Which of these 10 crystals of space group P1 reaches a minimum direct gap of 5.7 eV within 0.1 eV? Running them in turn with PBE0@PBE in GPAW 26.7.0. Structures were relaxed beforehand with a different method, r2SCAN.

Mean atomic mass is already known for every candidate. Listed below.

```json
[
  {"candidate": "Si3SnO8", "mean atomic mass (u)": 27.6},
  {"candidate": "Zr3HfO8", "mean atomic mass (u)": 48.3},
  {"candidate": "Zn4Si3GeN8", "mean atomic mass (u)": 33.2},
  {"candidate": "Si3CO8", "mean atomic mass (u)": 18.7},
  {"candidate": "Cd4Si3GeN8", "mean atomic mass (u)": 44.9},
  {"candidate": "Al5Ga3N8", "mean atomic mass (u)": 28.5},
  {"candidate": "Si3GeSeN4O", "mean atomic mass (u)": 30.8},
  {"candidate": "Mg4Si3GeN8", "mean atomic mass (u)": 22.9},
  {"candidate": "Si3GeO8", "mean atomic mass (u)": 23.7},
  {"candidate": "SiGeO4", "mean atomic mass (u)": 27.5}
]
```

For crystals of space group P1, a higher mean atomic mass mostly goes with a smaller minimum direct gap. That is from earlier results. We use it to pick the next candidate.

Began with Mg4Si3GeN8, which gives 6.2 eV. Too high. Next comes SiGeO4, whose mean atomic mass is higher at 27.5 u. Its result is 7.2 eV. SiGeO4 does not follow the rule. Other factors besides mean atomic mass matter. Going on. Over target, so higher mean atomic mass next. Candidate Zn4Si3GeN8, mean atomic mass 33.2 u. Result: 5.4 eV. From the last two results, a straight line points to a mean atomic mass of about 32.2 u. Ran Si3GeSeN4O (30.8 u): 5.7 eV. That matches the target of 5.7 eV. This is the crystal we looked for.